We want the band gap of BN (Fmm2) to be 5.9 eV, within 0.1 eV. The question is which number of layers gives this. Calculations with PBE0@PBE in GPAW answer it. The crystal structures were relaxed beforehand with rev-vdW-DF2. The runs can be done at 1, 2, 3 and 5 layers. No other settings are possible.

We start at 5 layers. The result is 5.7 eV.

Since the first run sits at the end of the range and gives a value that is too low, only one direction is open. We try 3 layers. This gives 5.9 eV.

That is within the tolerance, and no further run is needed.